We want the biaxial strain in the (001) plane at which the density of ReMoO6 (P4/mmm) comes to 5.92 g/cm³, give or take 0.02 g/cm³. Calculations with LDA in VASP 6.6.1 should tell us. For this study, runs are limited to -2, -1, 0, +1 and +2 %, with nothing in between.

Our first run is at +1 %. It comes out at 5.81 g/cm³. So far the result is too low. We know that stretching a crystal usually lowers its density, so that points to 0 % as the next setting. It gives 5.91 g/cm³. The search ends here, since this is within the tolerance. Total: two runs.